We ask at which share of Ge replaced by Sn the formation energy of Ge3N4 (P6_3/m) reaches −0.005 eV/atom, within 0.020 eV/atom, and answer this with PBEsol calculations in the unnamed plane-wave code. No settings other than 0, 33.3, 66.7, 83.3 and 100 % were considered in the runs.

Starting at 100 %, the result is 0.224 eV/atom. A value that is too high at the very end of the range leaves only one direction open. The search accordingly moves to 83.3 %, where the result is 0.190 eV/atom. The change was in the right direction but too small, so we go on to 33.3 % and obtain 0.006 eV/atom. With the result now inside the tolerance, the search ends. It required three runs in all.

The table below lists every run described above, in the order in which it was carried out.

```
share replaced (%)  formation energy (eV/atom)
100                                      0.224
83.3                                     0.190
33.3                                     0.006
```